The question was which of 10 crystals that contain oxygen would give a band gap of 2.9 eV, with a tolerance of 0.1 eV. Candidates were calculated one after the other with PBE0 in PySCF. The calculations started from crystal structures that had been relaxed with r2SCAN. The known mean atomic mass of each candidate is given below.

| candidate | mean atomic mass (u) |
|---|---|
| HfTiO4 (P-4m2) | 48.39 |
| LaCuSeO (P4/nmm) | 74.36 |
| LaCuTeO (P4/nmm) | 86.51 |
| GeSnO4 (F-43m) | 42.56 |
| HfSnO4 (P-4m2) | 60.20 |
| SiGeO4 (Cmmm) | 27.45 |
| TiGeO4 (F-43m) | 30.75 |
| GeCO4 (F-43m) | 24.77 |
| SiGeO4 (F-43m) | 27.45 |
| LaCuSO (P4/nmm) | 62.63 |

Earlier results for crystals that contain oxygen showed that those with a higher mean atomic mass mostly had a smaller band gap, and this guided the choice of candidates.

LaCuSeO was taken first, and its band gap came out at 3.2 eV. Because the last result was too high, LaCuTeO, with a higher mean atomic mass of 86.51 u, was calculated next and gave 2.9 eV. This crystal met the requirement, and no further candidates were checked.